The aim is to find the strain along [11-20] under uniaxial stress at which AlMo4C3 (P6_3/mmc) has a uniaxial stress of 4.907 GPa, to within 0.600 GPa. The runs use PET-OMAD-S in UPET. Only the settings -3, -1.5, +1.5 and +3 % are available, so the search is limited to these values.

We start at +3 % and get 6.554 GPa.

Our value is too high, and more stretching needs more tensile stress. The search therefore moves to +1.5 %, where we get 3.354 GPa.

Neither +1.5 % nor +3 % gives a result within the tolerance, although the target of 4.907 GPa lies between them and they are neighbours. The better of the two is +1.5 % with 3.354 GPa. A straight line through both results crosses the target near +2.2 %.